### Setting the strain normal to the plane of NaNO2 (Imm2) by adjusting the biaxial strain in the (010) plane

At what biaxial strain in the (010) plane does NaNO2 (Imm2) reach a strain normal to the plane of 0.21 %, to within 0.05 %? Calculations with r2SCAN in VASP answer this. The runs are restricted to -1, -0.5, +0.5 and +1 %. No other settings can be used.

The search begins with a run at +1 %, giving -0.49 %. The value so far is too low. Since a crystal that is stretched in a plane usually gets thinner across it, the next run moves to -0.5 %, which gives 0.24 %. This meets the target of 0.21 % within the tolerance, so no further runs are needed.